This entry records a search over thickness of a film with (11-20) faces for YTe (NiAs type). The target is a mean nearest-neighbour distance of 3.0427 Å, within 0.0030 Å, and each run is a MACE-MPA-0 calculation in MACE. The available runs cover 4.2, 6.4, 8.5 and 10.6 Å and nothing in between.

Starting at 8.5 Å, I obtain 3.0325 Å.

The result lies below the target. I do not yet know which way to go, so I try 6.4 Å, which gives 3.0109 Å.

The value moved the wrong way, so the next run is at 10.6 Å, on the opposite side: 3.0426 Å.

This result meets the target within the tolerance, and three runs were enough.

I list the runs below in the same order as I carried them out.

```
thickness (Å),mean nearest-neighbour distance (Å)
8.5,3.0325
6.4,3.0109
10.6,3.0426
```